Which of 11 films with (110) faces has an electron affinity of 4.0 eV, within 0.1 eV? We answer this by calculating the electron affinity of one candidate after another with PBE in Quantum ESPRESSO. For each candidate, the band gap from earlier calculations is given below.

```
candidate        crystal structure                     film  band gap (eV)
CdSe(110)              zinc blende                   10.9 Å            1.2
LiZnP(110)            half-Heusler                    6.1 Å            0.8
YSc2AlN4(110)                    –  10 Å, Al at the surface            0.5
CuInS2(110)                  I-42d                    9.9 Å            0.6
CsH(110)                 CsCl type                   13.6 Å            2.1
Ga2SbP(110)                 Pmn2_1                   10.7 Å            0.9
SnPbTe2(110)                P4/mmm                   13.0 Å            0.7
CsRbClF(110)                  P4mm                    9.5 Å            4.5
SrCa2Cl2F4(110)                  –  10 Å, Cl at the surface            5.5
KI(110)                  CsCl type                   12.3 Å            3.0
Rb2KCrF6(110)                Fm-3m                    9.5 Å            1.9
```

Earlier results for films with (110) faces show that those with a larger band gap mostly have a smaller electron affinity. This guides the choice of candidates.

1. The first candidate is SrCa2Cl2F4(110), with a calculated electron affinity of 3.0 eV.
2. Being below the target, the result calls for a smaller band gap. The next candidate, CsRbClF(110) at 4.5 eV, gives 1.2 eV.
3. The value for CsRbClF(110) lies further from the target than expected from the band gap. This shows that the band gap is not all that counts. The search proceeds. To raise the result, we select Ga2SbP(110), with a smaller band gap of 0.9 eV. Its value is 3.9 eV.

The search is thus complete after three runs, with this crystal as the result.